**Choosing one of the crystals of three elements by its minimum direct gap**

I tried to identify which of 12 crystals of three elements has a minimum direct gap matching 4.021 eV within 0.200 eV. For this I ran r2SCAN calculations in the unnamed plane-wave code, one candidate at a time.

For each candidate, the mean nearest-neighbour distance is known from earlier calculations, as shown in the following table.

| candidate | mean nearest-neighbour distance (Å) |
|---|---|
| SiGe2C3 (P3m1) | 1.9256 |
| Li2PbF6 (P321) | 1.9975 |
| PbTiO3 (P4mm) | 1.9822 |
| Li2SnF6 (P321) | 1.9607 |
| Zn3HgS4 (P3m1) | 2.3531 |
| TlAgSe (Pnma) | 2.8627 |
| TlAgTe (Pnma) | 2.9987 |
| In6BSb7 (R3) | 2.6375 |
| Li2GeF6 (P321) | 1.8367 |
| AlIn2Sb3 (Imm2) | 2.7276 |
| GaAlSb2 (P3m1) | 2.6623 |
| AlIn6Sb7 (R3) | 2.7775 |

My choice was guided by a trend in earlier results for crystals of three elements: those with a larger mean nearest-neighbour distance mostly have a smaller minimum direct gap.

1. For Zn3HgS4, the first candidate, I got a minimum direct gap of 1.275 eV.
2. This was too low, so I chose a crystal with a smaller mean nearest-neighbour distance next: Li2GeF6, whose mean nearest-neighbour distance is 1.8367 Å. It gave 7.547 eV.
3. From a linear estimate based on the last two results, the target should lie near a mean nearest-neighbour distance of 2.1270 Å. The closest remaining candidate was Li2PbF6, at 1.9975 Å, which gave 4.146 eV.

I reached the target with Li2PbF6 at 4.146 eV, after three runs.